### Finding the strain along [010] under uniaxial stress that gives LiTaGeO5 (C2/c) the wanted density

We want to know at what strain along [010] under uniaxial stress the density of LiTaGeO5 (C2/c) comes to 5.37 g/cm³, give or take 0.01 g/cm³. To find out, we run PET-OMat-S in UPET. You can pick from -1.2, 0, +1.2 and +2.4 %, and no other settings are possible for the runs.

The first setting is 0 %, which gives 5.46 g/cm³. It helps to remember that stretching a crystal usually lowers its density. Our value is too high, so +1.2 % is the next setting on the right side, and it gives 5.42 g/cm³. From the last two runs, a linear estimate puts the target at roughly +2.7 %. We run at +2.4 %, as close as we can get, and obtain 5.38 g/cm³. This value is close enough to the target, and we stop after three runs.

Below is the full list of runs, kept in the order in which they were made.

```json
[
  {"strain (%)": 0, "density (g/cm³)": 5.46},
  {"strain (%)": 1.2, "density (g/cm³)": 5.42},
  {"strain (%)": 2.4, "density (g/cm³)": 5.38}
]
```